## Volume per atom of Ga2In2As3N (Pm) as a function of biaxial strain in the (100) plane

Question: at which biaxial strain in the (100) plane does the volume per atom of Ga2In2As3N (Pm) reach 21.294 Å³, within 0.030 Å³? We answer this with LDA calculations in CP2K 2026.2. Runs can be done at -0.5, 0, +0.5 and +1 % and nowhere else. Any answer has to come from one of these settings.

At 0 %, the first calculation gives 21.366 Å³.

The search stands at a value that is too high. It is known that stretching a crystal usually gives it more volume. Following that, the next setting is −0.5 %. It gives 21.212 Å³. No setting reaches the target of 21.294 Å³. The results for −0.5 % and 0 % lie on either side of it. Neither is within the tolerance. The closest is 0 %, with 21.366 Å³. A straight line between the two results reaches the target at about −0.23 %.